Tuning the uniaxial stress of AlIn4P5 (R3m) by strain along [0001] under uniaxial stress

This brief looks for the strain along [0001] under uniaxial stress at which AlIn4P5 (R3m) has a uniaxial stress of 2.28 GPa, to within 0.20 GPa. The calculations use PET-OMat-S+D3(BJ) and are run with UPET 0.3.1. For reference, the available settings are -2, -1, +1 and +2 %, and no others.

The search starts at -2 %, with a result of -2.27 GPa. So far the result is too low, and more stretching needs more tensile stress. The search therefore continues with +1 %, and the value becomes 1.14 GPa. The last two points define a straight line that meets the target at about +2.0 %. At +2 %, the closest available setting, the value is 2.30 GPa. With this, the target of 2.28 GPa is reached within the tolerance, and no further runs are needed.